This entry finds the biaxial strain in the (001) plane at which the mean nearest-neighbour distance of CeO2 (fluorite) reaches 2.3692 Å, within 0.0020 Å. Calculations with PBEsol in CP2K 2026.2 supply each value. Runs are possible at -2, -1, 0, +1 and +2 % only.

At -2 %, the first calculation gives 2.3252 Å. So far the result is too low, and stretching a crystal usually moves its atoms apart. The next run therefore uses -1 % and yields 2.3353 Å.

A straight line through the last two runs reaches the target at about +2.4 %. The nearest available setting is +2 %, and it gives 2.3681 Å. This meets the target of 2.3692 Å within the tolerance, so no further run follows.

For reference, the table lists each run in the order in which it was performed.

| strain (%) | mean nearest-neighbour distance (Å) |
|---|---|
| -2 | 2.3252 |
| -1 | 2.3353 |
| 2 | 2.3681 |